## Matching the work function of LuH2 (fluorite) to a target value through the thickness of a film with (110) faces

Calculations with PBE in GPAW are used to find the thickness of a film with (110) faces at which LuH2 (fluorite) has a work function of 1.982 eV, to within 0.005 eV. No settings other than 3.5, 7.1, 10.6 and 14.2 Å were considered in the runs.

The search is started at 10.6 Å, which gives 1.994 eV. The value is too high. Since one run does not show which way to go, a second run is made at 7.1 Å, giving 2.018 eV. Since the last step was in the wrong direction, the next run is made at 14.2 Å, on the other side. This yields 1.982 eV. This result lies within the tolerance, so no further runs are made.

The complete sequence of runs is given in the table below.

| thickness (Å) | work function (eV) |
|---|---|
| 10.6 | 1.994 |
| 7.1 | 2.018 |
| 14.2 | 1.982 |